Looking for the isotropic strain that gives AlAs (zinc blende) a volume per atom of 23.84 Å³ (within 0.10 Å³). Using PBEsol in the unnamed code. Settings are limited to -1.79, 0, +1.4 and +2.38 %. Other values cannot be run.

At 0 % the value is 22.84 Å³. +1.4 % is next, because a stretched lattice has more volume per atom and the value so far is too low. It gives 23.82 Å³. This meets the target of 23.84 Å³. Done after two runs.